From a set of 9 crystals of two elements, a crystal with a density of states near the Fermi level of 0.21 states/eV per atom, allowing a deviation of 0.02 states/eV per atom, is to be found. Each candidate is calculated individually in VASP at the OFR2 level. Prior to these calculations, all structures were relaxed with r2SCAN+D3(BJ).

The mean atomic mass of each candidate is already known and is listed in the following table.

```
candidate  structure  mean atomic mass (u)
TaS2       CdI2 type                    82
NbTe2           C2/m                   116
NbTe2      CdI2 type                   116
HfTe2      CdI2 type                   145
TaSe2       P6_3/mmc                   113
In2Te3          R-3m                   122
PtSe2      CdI2 type                   118
TaSe2           R-3m                   113
Sb2Te          P-3m1                   124
```

Candidates are selected using a trend found in earlier results for crystals of two elements: those with a higher mean atomic mass mostly have a lower density of states near the Fermi level.

The calculation of TaSe2 (R-3m) is carried out first and gives 0.56 states/eV per atom.

This result is above the target, so a crystal with a higher mean atomic mass is taken next: HfTe2, whose mean atomic mass is 145 u. It gives 0.20 states/eV per atom.

This crystal is therefore accepted as the one looked for, and the search is concluded.